Which biaxial strain in the (111) plane brings the band gap of ZnS (zinc blende) to 2.735 eV within 0.006 eV? Runs with r2SCAN in VASP answer this. The available settings are -0.5, 0, +0.5 and +1 %. No other settings can be run.

At 0 %, the first run gives 2.720 eV.

That is too low. We need a second point to see the trend and choose −0.5 %. The result is 2.734 eV.

The result meets the tolerance. We stop here.